# Finding a crystal with a given band gap among crystals that contain bromine

The task is to find, among 9 crystals that contain bromine, one with a band gap of 4.06 eV, within 0.10 eV. Candidates are calculated one after another with revPBE in FLEUR MaX-R8.1. The crystal structures used here had been relaxed beforehand with r2SCAN. We already have the mean atomic mass for each crystal, as follows.

| candidate | structure | mean atomic mass (u) |
|---|---|---|
| Li2IBr | P4/mmm | 55.17 |
| LaBr3 | P6_3/m | 94.66 |
| Na2IBr | P4/mmm | 63.20 |
| Ca6Bi3Br2Cl | P31m | 88.56 |
| CuBr | zinc blende | 71.72 |
| CuBiBr4 | R-3m | 98.69 |
| Ag2IBr | P4/mmm | 105.64 |
| K2IBr | P4/mmm | 71.25 |
| Ca6As3Br2Cl | P31m | 55.04 |

We can use a trend from earlier results for crystals that contain bromine: those with a higher mean atomic mass mostly show a smaller band gap.

Starting with Li2IBr, we obtain 4.57 eV.

The value is too high. Na2IBr, whose mean atomic mass is higher at 63.20 u, comes next and gives 4.07 eV.

The result is within the tolerance, so this is the crystal we were looking for.